Finding the biaxial strain in its plane that gives In4Se3S (single layer) the wanted effective hole mass

Which biaxial strain in its plane gives In4Se3S (single layer) an effective hole mass of 3.8 mₑ, within 0.2 mₑ? Calculations with PBE in GPAW 26.7.0 settle this. We pick the answer from 0, +1, +2 and +4 %, because those are the only settings we can run.

Our first run uses 0 % and returns 4.3 mₑ. We begin at the edge of the range and get a value that is too high. This leaves one direction open, so we continue with +1 % and obtain 3.4 mₑ. We find no setting that hits 3.8 mₑ. The results for 0 % and +1 % sit on either side of it, both outside the tolerance. Of the two, +1 % is closer, with 3.4 mₑ. A straight line through both results crosses 3.8 mₑ near +0.6 %.